Which of 12 point defects in crystals that contain silicon has a substitution energy of 1.546 eV, within 0.100 eV? To find out, the substitution energy is calculated with PBEsol in VASP for one candidate at a time.

Each candidate has a change in volume per atom known from earlier calculations. These values appear in the following table.

| candidate | crystal structure | defect | change in volume (%) |
|---|---|---|---|
| SiGe | zinc blende | Bi-doped, cell of 32 atoms | 2.22 |
| NbSi3C4 | P3m1 | Y-doped, cell of 32 atoms | 2.04 |
| Co2NiSi6 | P-3m1 | Ge-doped, cell of 36 atoms | 0.59 |
| Ga2CuSiN4 | P-6m2 | Al-doped, cell of 32 atoms | 1.32 |
| Si5SnC6 | Pm | Al-doped, cell of 24 atoms | 1.25 |
| Ta5Si3 | P6_3/mcm | Nb-doped, cell of 32 atoms | -0.01 |
| NiSi2 | I4/mmm | Al-doped, −0.75% biaxial strain in the (001) plane, cell of 24 atoms | 3.36 |
| TiSi2 | Fddd | Hf-doped, cell of 36 atoms | 1.29 |
| Si2N2O | Cmc2_1 | Ga-doped, cell of 30 atoms | 2.48 |
| BaSrSi4 | P2/m | Rb-doped, cell of 24 atoms | 0.70 |
| SiGe5N8 | I-4 | Sb-doped, cell of 28 atoms | 3.53 |
| TiSiC2 | P3m1 | Ta-doped, cell of 48 atoms | 0.50 |

Earlier results for point defects in crystals that contain silicon show that those with a larger change in volume per atom mostly have a higher substitution energy. This trend guides the choice of candidates. A first calculation, for Ta-doped TiSiC2, yields a substitution energy of 0.793 eV. With the last value too low, Al-doped Si5SnC6 is taken next, as its change in volume per atom (1.25 %) is larger. The calculation yields 1.505 eV. With 1.505 eV, Al-doped Si5SnC6 reaches the target of 1.546 eV within the tolerance. The search took two runs.